The question is which share of Y replaced by Sc brings the lattice parameter a of YNiBi (half-Heusler) to 6.30 Å, within 0.01 Å. Calculations with PBEsol in VASP 6.6.1 answer it. Runs are possible only at 0, 25, 50, 75 and 100 %.

First setting: 0 %. Result: 6.39 Å.

The first setting lay at the edge of the range. The resulting value was too high. The search could only continue in one direction. It continued with 50 %. The value there is 6.28 Å.

The target is bracketed by 0 % and 50 %. The setting 25 % sits between them and gives 6.34 Å.

The results for 25 % and 50 % straddle 6.30 Å. These settings are neighbours. Neither result is close enough. 50 % gives the nearest value, 6.28 Å. A straight line between the two results meets the target near 42 %.